The task is to find, among 9 crystals of three elements, one whose density is 2.2 g/cm³, within 0.2 g/cm³. I calculate candidates one by one with PET-MAD-S 1.6 in UPET.

For each candidate, the mean atomic mass is already known. The table gives it.

```
candidate  structure  mean atomic mass (u)
Sc5GaN6           Cm                  31.5
AlPO4           P2_1                  20.3
TaNbAl6         C2/m                  54.5
ZnSiO3           R3c                  28.3
LiNbSe3         C2/m                  67.4
In5As4P          R3m                  90.5
Sn2PbTe3       P-3m1                 137.9
InCuSn        I4/mmm                  99.0
IrBiS         Pmn2_1                 144.4
```

Earlier results for crystals of three elements show that those with a higher mean atomic mass mostly have a higher density, and I use that to guide the choice. The first candidate is ZnSiO3, with a density of 5.6 g/cm³. That is too high, so I take a crystal with a lower mean atomic mass next: AlPO4, whose mean atomic mass is 20.3 u. It gives 2.2 g/cm³. It falls within the tolerance, so this crystal is the one, found after two runs.